## Screening crystals of space group Amm2 for a target formation energy

To find which of 8 crystals of space group Amm2 has a formation energy of -2.3368 eV/atom within 0.0800 eV/atom, I calculated the formation energy for one candidate at a time with r2SCAN in VASP. Here are the mean nearest-neighbour distances of the candidates, taken from calculations done before:

| candidate | mean nearest-neighbour distance (Å) |
|---|---|
| ZrTa3Si8 | 2.5201 |
| Cu3SbS4 | 2.2996 |
| ZrSn2Pb3O9 | 2.1083 |
| Al4Ag3 | 2.6930 |
| ZrTiGe2O6 | 1.8952 |
| K4Ag2AsP | 2.9167 |
| ZrSiGe2O6 | 1.8076 |
| Sc2Al3GaN6 | 2.0191 |

Earlier results for crystals of space group Amm2 show that those with a larger mean nearest-neighbour distance mostly have a higher formation energy. That is a useful guide when choosing the next candidate.

Starting with Cu3SbS4, the result is -0.2643 eV/atom. We are above the target, so I chose ZrSiGe2O6, which has a smaller mean nearest-neighbour distance (1.8076 Å). The calculation gives -2.3214 eV/atom. With -2.3214 eV/atom, ZrSiGe2O6 is close enough to -2.3368 eV/atom. The search needed two runs.